Target: a density of 7.052 g/cm³ for WO3 (ReO3 type), within 0.020 g/cm³. The biaxial strain in the (001) plane is varied in PBE runs with GPAW. We can run at -1.5, -0.75, 0, +0.75 and +1.5 % only.

At +1.5 %, the first run gives 6.679 g/cm³. The value so far is too low. Since stretching a crystal usually lowers its density, the next run uses 0 %, which gives 6.866 g/cm³. A straight line through the two latest runs hits the target at about -1.49 %. At -1.5 %, the nearest available setting, the result is 7.062 g/cm³. This meets the target of 7.052 g/cm³ within tolerance, and no further runs are needed.